At what pressure does the mean nearest-neighbour distance of Sc3BN4 (Pm) reach 1.8281 Å, within 0.0007 Å? We answer this with calculations using PBEsol in VASP. Only the following settings are available for runs: 0, 3, 6 and 9 GPa.

Starting at 0 GPa, we find 1.8342 Å.

Our current result is too high. We know that pressure usually brings the atoms closer together, and this tells us to move to 6 GPa. There the value is 1.8280 Å. That is within the tolerance, and the search is complete.